The task is to find which of 11 crystals of space group Pm comes to an effective electron mass of 0.761 mₑ, allowing 0.020 mₑ. The candidates are calculated with PBE in VASP, one at a time.

Earlier calculations give the band gap for every candidate, as shown in the following table.

| candidate | band gap (eV) |
|---|---|
| Zr3Si4SnS2O14 | 1.7 |
| Cd3HgSb4S8Cl4 | 1.5 |
| GaIn3P4 | 0.5 |
| Zn6Al3GaO12 | 1.4 |
| Hf2Ge3SnN8 | 1.1 |
| Zr2As3S12N | 0.6 |
| Al5GaSb4AsP | 0.5 |
| Al3In2B3N8 | 0.8 |
| Mg4Zn4Te7Se | 1.1 |
| HfSn2N4 | 0.6 |
| Si2GeSnO8 | 2.0 |

The choice of candidates was guided by a trend seen in earlier results for crystals of space group Pm: those with a larger band gap mostly have a larger effective electron mass.

The first calculation is for Zr2As3S12N and gives 0.630 mₑ.

Since the result is below the target, a crystal with a larger band gap is chosen next. This is Al3In2B3N8, whose band gap is 0.8 eV, and it gives 0.349 mₑ.

Against the rule of thumb, Al3In2B3N8 gives a value further from the target. So the band gap is only a rough guide, and more candidates are tried. Since the result is below the target, a crystal with a larger band gap is chosen next. This is Zr3Si4SnS2O14, whose band gap is 1.7 eV, and it gives 0.773 mₑ.

With this value inside the tolerance, this crystal is the one that was looked for.